Worked exercise: setting the volume per atom of ReMoTe2S2 (Pm) through the pressure

For ReMoTe2S2 (Pm), the question was which pressure would bring the volume per atom to 19.431 Å³, within 0.100 Å³. Runs with PBE+D3(BJ) in VASP 6.6.1 were made to settle it. Calculations were limited to the settings 0, 2, 4 and 8 GPa.

At 0 GPa, the first calculation gave 20.750 Å³. Given a value that was too high, and given that pressure lowers the volume per atom, the search moved to 2 GPa. The calculation returned 20.010 Å³. According to a straight line through the two latest points, the target lay near 3.6 GPa. A run at 4 GPa, as close to this as possible, gave 19.452 Å³. This was within the tolerance of the target, and the search ended after three runs.